Using VASP with PBEsol, a series of runs is made to locate the strain along [001] under uniaxial stress at which the volume per atom of NaLiCo2O4 (Pmm2) matches 9.38 Å³ to within 0.01 Å³. The set of permitted settings is limited to -2.4, -1.6, -0.8 and 0 %, and any run must use one of these.

Run one is made at 0 % and gives 9.43 Å³. The value so far is too high. Since stretching a crystal usually gives it more volume, the next setting lies on the side this indicates, and −1.6 % gives 9.34 Å³. Fitting a straight line to the last two results puts the target at roughly −0.89 %. The closest setting that can be used is −0.8 %, and it gives 9.39 Å³. This is within tolerance of the target, so the search ends here.